## Which share of Cd replaced by Zn brings the band gap of CdTe (zinc blende) to a set value

For CdTe (zinc blende), the band gap is to be brought to 1.104 eV, within 0.030 eV, by choosing the share of Cd replaced by Zn. Calculations with PBE in GPAW 26.7.0 at different settings settle the question. Calculations are available only at 0, 25, 50, 75 and 100 %, so the answer has to be chosen from among these settings.

The first run, at 75 %, gives 0.922 eV.

The result falls short of the target, and one run cannot tell us which way to go. A second run at 25 % gives 0.700 eV.

The value moved away from the target. A run on the other side, at 100 %, gives 1.116 eV.

With this result inside the tolerance, the search is finished.